**A target bulk modulus among crystals of space group R-3m**

To find which of 13 crystals of space group R-3m has a bulk modulus of 97.3 GPa within 7.0 GPa, we run MACE-MPA-0 calculations in MACE, one candidate at a time.

From earlier calculations, we have the following values of mean nearest-neighbour distance for the candidates.

```
candidate   mean nearest-neighbour distance (Å)
SiGe                                      2.400
Hf3NbC4                                   2.295
MgZr4O8                                   2.157
ErNbC2                                    2.318
ZrHfO4                                    2.201
Ni3RuSi8                                  2.361
Hf4WSi5                                   2.617
Ce2AsP                                    2.922
Al4NiRhMo2                                2.581
CuScO2                                    1.915
Y2SeC                                     2.647
GaAlN2                                    2.075
MgCr4Te8                                  2.744
```

The choice is guided by earlier results for crystals of space group R-3m: those whose mean nearest-neighbour distance is larger mostly have a bulk modulus that is lower.

1. The first candidate is Ni3RuSi8, with a bulk modulus of 157.9 GPa.
2. The last result is too high, which points to a crystal with a larger mean nearest-neighbour distance. For Al4NiRhMo2, with 2.581 Å, we get 176.1 GPa.
3. Here the trend fails: Al4NiRhMo2 lands further from the target, so factors other than the mean nearest-neighbour distance must play a part. The search goes on. Since the result is above the target, the next candidate should have a larger mean nearest-neighbour distance. We pick Ce2AsP (2.922 Å), which gives 65.0 GPa.
4. A linear estimate through the two most recent results gives a mean nearest-neighbour distance of about 2.823 Å. Of the candidates still available, MgCr4Te8 lies nearest at 2.744 Å, and its result is 32.2 GPa.
5. The outcome for MgCr4Te8 runs against the rule of thumb, so the mean nearest-neighbour distance cannot be all that matters. We proceed with the remaining candidates. Since the result is below the target, the next candidate should have a smaller mean nearest-neighbour distance. We pick Hf4WSi5 (2.617 Å), which gives 118.0 GPa.
6. A linear estimate from the last two results points to a mean nearest-neighbour distance near 2.648 Å. The nearest remaining candidate is Y2SeC, at 2.647 Å, which yields 100.5 GPa.

That meets the target: Y2SeC gives 100.5 GPa, after six runs in total.